# Finding a crystal with a set longitudinal speed of sound among crystals of space group P-42m

The target is a longitudinal speed of sound of 6.0 km/s, within 0.1 km/s. The candidates are 10 crystals of space group P-42m. Each run uses SevenNet-0 in SevenNet on one candidate. The table below lists the known mean atomic mass of each candidate.

| candidate | mean atomic mass (u) |
|---|---|
| Ga4SbAsP2 | 67.2 |
| MgZn6CdS8 | 49.1 |
| Si5Sn2C | 48.7 |
| CaZn6CdS8 | 50.1 |
| YAl2InN4 | 39.2 |
| ScAl2InN4 | 33.7 |
| In4SbAsP2 | 89.7 |
| Si5Sn2Pb | 73.1 |
| Si5GeSn2 | 56.3 |
| ZrHf2NbO8 | 55.8 |

Among crystals of space group P-42m, a higher mean atomic mass mostly goes with a lower longitudinal speed of sound. The search uses this to pick candidates.

The first candidate is Ga4SbAsP2. Its longitudinal speed of sound comes out as 4.5 km/s. The target is higher than this. A lower mean atomic mass is needed. Si5Sn2C, with 48.7 u, yields 5.2 km/s. The result is too low. So the search turns to a lower mean atomic mass. The choice is YAl2InN4, at 39.2 u. Its result is 6.9 km/s. The mean atomic mass of the wanted crystal is expected between 39.2 u and 48.7 u. This follows from the results so far and the rule used in the search. No untried candidate falls between these values. The search closes after three runs. The nearest result is that of Si5Sn2C, at 5.2 km/s.